## A search through crystals of space group P2_1/c for a given density

We search 10 crystals of space group P2_1/c for a density of 2.6 g/cm³, within 0.3 g/cm³. Each candidate needs its own calculation. These use PBE in VASP. The mean atomic mass is already known for each candidate. The table lists it.

```
candidate,mean atomic mass (u)
ZrO2,41.07
HfO2,70.16
TiO2,26.62
CdSe4,85.66
B,10.81
Mg,24.30
P,30.97
VO2,27.65
BSe,44.89
Ta2F,126.97
```

Earlier results for crystals of space group P2_1/c show a trend. Those with a higher mean atomic mass mostly have a higher density. We use this to choose the next candidate. First comes Ta2F. The calculated density is 12.3 g/cm³. The last result is too high. We therefore try Mg, whose mean atomic mass of 24.30 u is lower. This gives 1.7 g/cm³. The last two results give a linear estimate. The target should lie at a mean atomic mass of about 33.02 u. Among those left, P is closest at 30.97 u. It yields 2.4 g/cm³. The tolerance is met. We have found the crystal we were looking for.